This section determines the share of Ga replaced by Al at which BaSrGa8 (C2/m) attains a formation energy of -0.3745 eV/atom, with a tolerance of 0.0090 eV/atom. All runs use PBE in Quantum ESPRESSO. Runs are possible at 0, 12.5, 50, 87.5 and 100 % and at no other setting.

At 12.5 %, the calculation yields -0.4147 eV/atom. The result lies below the target. A single run cannot reveal the trend, so the next run is at 0 %. The value there is -0.4304 eV/atom. A linear estimate from the last two runs puts the target near 45 %. We run at 50 %, the closest available setting, and obtain -0.3744 eV/atom. The result falls within the tolerance around the target. The search is complete after three runs.